The aim here is to find the pressure at which the mean nearest-neighbour distance of SrTiO3 (cubic perovskite) reaches 2.0970 Å within 0.0010 Å, using WC calculations in SIESTA. Runs are available at 0, 2, 4 and 6 GPa and at no other settings, which means the setting in question can only be one of these.

The first run, at 0 GPa, gives 2.1110 Å.

It is known that pressure usually brings the atoms closer together. With the current value too high, this pointed the search toward 2 GPa, and the run there gave 2.1038 Å.

A straight line through the last two runs reaches the target at about 3.9 GPa, so the nearest available setting, 4 GPa, is taken next and gives 2.0968 Å.

Since the value is within the tolerance, the search ends at this run, having used three runs in total.